At which biaxial strain in the (010) plane does the volume per atom of ZnCd2SeS2 (Imm2) reach 23.84 Å³, within 0.03 Å³? Calculations with PET-OMAD-S in UPET answer this. The possible settings are -2.4, -1.6, -0.8 and 0 %. Values between them were not calculated.

The first run, at -0.8 %, gives 23.65 Å³. So far the value was too low. The search moved to 0 % because stretching a crystal usually gives it more volume. This run gave 23.86 Å³.

The result lies within the tolerance. No further runs were needed. An interpolation between the runs places exactly 23.84 Å³ at about -0.076 %.